We want the thickness of a film with (11-20) faces at which the work function of ZrNbCN (R3m) comes to 3.71 eV, give or take 0.01 eV, and we are finding it with rev-vdW-DF2 in CP2K. The crystal structures were relaxed beforehand with PBEsol. The available settings are 4.8, 6.4, 8 and 9.6 Å, and nothing in between can be run.

Starting from 4.8 Å, we get 3.81 eV. A value that is too high from the very end of the range narrows things down to one side. Our next run therefore used 6.4 Å, and it returned 3.71 eV. This meets the target of 3.71 eV within the tolerance, and the search is finished.